Task: among 11 crystals of space group P4/mmm, find one whose transverse speed of sound is 2.06 km/s, within 0.06 km/s. Candidates are computed one after another. We use MACE-MPA-0 in MACE 0.3.16.

The volume per atom of every candidate is known from earlier calculations. It is shown below.

<table>
<tr><th>candidate</th><th>volume per atom (Å³)</th></tr>
<tr><td>TaAlPb2O6</td><td>12.7</td></tr>
<tr><td>KHf2BiO6</td><td>14.1</td></tr>
<tr><td>TiAlBi2O6</td><td>11.8</td></tr>
<tr><td>AlCdNi6C2</td><td>11.1</td></tr>
<tr><td>ScPb2AsO6</td><td>13.1</td></tr>
<tr><td>CsTlIBr2</td><td>44.2</td></tr>
<tr><td>Co2NiRu</td><td>11.8</td></tr>
<tr><td>SrCaCu2O4</td><td>12.8</td></tr>
<tr><td>NaCuO</td><td>15.0</td></tr>
<tr><td>CuIr</td><td>13.3</td></tr>
<tr><td>HfTaGe2</td><td>18.7</td></tr>
</table>

We limit the rule to crystals of space group P4/mmm. For these, earlier results show that a larger volume per atom mostly means a lower transverse speed of sound. The next candidate is chosen accordingly. First candidate: KHf2BiO6, with a transverse speed of sound of 2.80 km/s. The value is too high. We choose HfTaGe2, whose volume per atom is larger, at 18.7 Å³. It returns 2.11 km/s. This crystal fits. The search is complete after two runs.